This report covers a search for the pressure that gives VCrSe4 (Imma) a maximum atomic spin moment of 2.523 μB within 0.004 μB, based on PBE calculations in the unnamed plane-wave code. The search is confined to 0, 0.5, 1 and 2 GPa, since runs are possible at these settings only.

At 0 GPa, the first calculation yields 2.534 μB. With 1 GPa, the next run gives 2.499 μB. This follows from the first run, which used the outermost setting and returned a value that was too high, so only one side of the range was left to search. The last two runs, joined by a straight line, point to roughly 0.31 GPa. Run at 0.5 GPa: 2.516 μB. The search stops here without a result inside the tolerance. The target, 2.523 μB, falls between the values from the neighbouring settings 0 GPa and 0.5 GPa. Setting 0.5 GPa gives the closest value, 2.516 μB. By linear interpolation, the target would be reached at about 0.31 GPa.